The question is which of 10 crystals that contain tellurium reaches a maximum atomic spin moment of 3.26 μB within 0.06 μB. Each candidate gets its own LDA calculation in CP2K 2026.2. For reference, here is the volume per atom of every candidate from earlier calculations.

| candidate | volume per atom (Å³) |
|---|---|
| CrAgTeSe (R3m) | 21.99 |
| CrPTe3 (C2/m) | 25.90 |
| MnHgTe2 (R3m) | 31.54 |
| MnZnTe2 (R3m) | 28.49 |
| FeTe (P4/nmm) | 20.74 |
| MnCdTeSe (R3m) | 28.24 |
| CrGeTe3 (R-3) | 26.61 |
| Mn5HgTe4Se2 (P3m1) | 28.43 |
| MnCoTe (half-Heusler) | 15.85 |
| MnCdTe2 (R3m) | 31.53 |

The choice is guided by earlier results for crystals that contain tellurium, where a larger volume per atom has mostly come with a larger maximum atomic spin moment.

1. My first calculation is for MnZnTe2. The result is 4.64 μB.
2. Too high, so I move to a smaller volume per atom and pick FeTe (20.74 Å³). The result is 2.33 μB.
3. Going by a straight line through the last two results, the target lies near a volume per atom of 23.86 Å³. The closest remaining candidate is CrAgTeSe, at 21.99 Å³, which gives 3.28 μB.

So this is the one, found after three runs.